**Minimum direct gap of NaF (rock salt) as a function of strain along [110] under uniaxial stress**

This search looks for the strain along [110] under uniaxial stress that gives NaF (rock salt) a minimum direct gap of 8.98 eV, with a tolerance of 0.01 eV. All runs use PBE0@PBE in GPAW 26.7.0. Structures used here come from an earlier relaxation with PBE. The available settings are limited to -2, -1, 0, +1 and +2 %.

A first calculation at 0 % yields 9.02 eV. The value is above the target. To find the direction, a second run is made at −1 %, giving 9.04 eV. A straight line through the last two runs reaches the target at about +2.0 %. The nearest available setting, +2 %, gives 8.94 eV. A linear estimate points to roughly +0.8 %, so the next run is at the nearest setting, +1 %. It gives 8.98 eV. The value is close enough to the target, so no further run is needed. The search took four runs.